A search among crystals that contain boron for a given band gap

Among 11 crystals that contain boron, one with a band gap of 6.43 eV, within 0.30 eV, is sought. Candidates are calculated one at a time with HSE06+D3(BJ) in VASP. The crystal structures had been relaxed beforehand with PBEsol. Each candidate's mean atomic mass, known beforehand, is given below.

```
candidate          mean atomic mass (u)
AlB2N3 (P3m1)                        15
BN (wurtzite)                        12
BAsO4 (I-4)                          25
InBAs2 (R3m)                         69
B4AsN3 (P-43m)                       20
In5BP2N4 (P3m1)                      59
Al2B2SbAs3 (Cm)                      53
AlB2Sb2As (P3m1)                     61
Al2B2SbAsP2 (Cm)                     42
AlBSbAs (R3m)                        59
BAs (zinc blende)                    43
```

Earlier results for crystals that contain boron show that those with a higher mean atomic mass mostly have a smaller band gap. The choice of candidate follows this rule. First, B4AsN3 is calculated, giving 1.54 eV. This result is too low, so a crystal with a lower mean atomic mass is taken next: BN, with a mean atomic mass of 12 u. It gives 6.54 eV. The result meets the target of 6.43 eV within the tolerance, so this is the crystal sought.